**Search among crystals of space group Cm for a given effective electron mass**

Which of 9 crystals of space group Cm has an effective electron mass of 0.253 mₑ, within 0.020 mₑ? The effective electron mass is calculated with mBJ in VASP, one candidate at a time. Before these calculations, each structure was relaxed with r2SCAN. Candidates and their band gap, known from earlier calculations:

```
candidate,band gap (eV)
Si5Ge3Sn2,0.614
GaInH6N2F6,7.817
MgZnS2,4.400
MgZnSe2,3.397
MgZnTe2,2.809
TaNb3N4O4,2.446
MgZnO2,3.911
Zn5Te4Se,2.315
HfIn4Si2GeO14,4.649
```

The choice is guided by earlier results for crystals of space group Cm: where the band gap is larger, the effective electron mass is mostly larger as well.

For TaNb3N4O4, the first candidate, the result is 1.558 mₑ. Too high. Next comes Si5Ge3Sn2, with a smaller band gap of 0.614 eV, giving 0.263 mₑ. This crystal is the one looked for, found after two runs.